To determine at which strain along [001] under uniaxial stress the volume per atom of W2MoO9 (Cmmm) comes to 15.54 Å³ (within 0.03 Å³), we performed a series of PBE calculations with VASP. Runs can be carried out only at -1.5, 0, +1.5 and +3 %, with no intermediate settings.

A first calculation at 0 % gives a value of 15.34 Å³. It is known that stretching a crystal usually gives it more volume. As the value reached so far is too low, the search moves to the side this points to, where +1.5 % gives 15.54 Å³. The result lies close enough to 15.54 Å³ to fall within the tolerance, and no further runs are needed.